# Search over pressure for a target lattice parameter b of C4S3N5 (P-1)

At which pressure does the lattice parameter b of C4S3N5 (P-1) reach 8.182 Å, within 0.020 Å? Calculations with r2SCAN+D3(BJ) in the unnamed code answer this. Results can be obtained at 0, 1, 2 and 4 GPa only.

At 4 GPa, the first calculation gives 8.060 Å.

So far the value is too low. It is known that pressure usually shortens the lattice parameters. This points to 1 GPa as the next setting. The result is 8.271 Å.

Joined by a straight line, the last two runs reach the target at about 2.3 GPa. So the next run is at 2 GPa, the nearest setting available. It gives 8.182 Å.

This meets the target of 8.182 Å. The search took three runs.